We look for the share of Sn replaced by Pb that gives CsSnI3 (cubic perovskite) a lattice parameter a of 6.284 Å, within 0.006 Å, using PET-MAD-S 1.6 calculations in UPET. The settings that can be run are 0, 25, 50, 75 and 100 %, and nothing in between.

The search begins at 0 %, which gives 6.222 Å. Since the starting setting was an extreme one and its result came out too low, the search can only move in one direction. Trying 50 % gives 6.287 Å.

This result lies within the tolerance, and the search ends here. Exactly 6.284 Å corresponds, by interpolation between the runs, to about 47.7 %.